Which share of S replaced by Te gives Zn3Hg2Se2S3 (R3m) a volume per atom of 28.8 Å³ within 0.3 Å³? Runs with PET-OMat-S in UPET 0.3.1 answer this. Only the settings 0, 33.3, 66.7, 83.3 and 100 % are available for runs.

First run at 66.7 % gives 28.0 Å³.

The result is too low, but a single run does not give the direction. At 0 %: 24.1 Å³.

By a straight line through the last two runs, the target lies at about 80 %. Run at 83.3 %, the nearest available: 28.9 Å³.

Done: 83.3 %, 28.9 Å³, after three runs.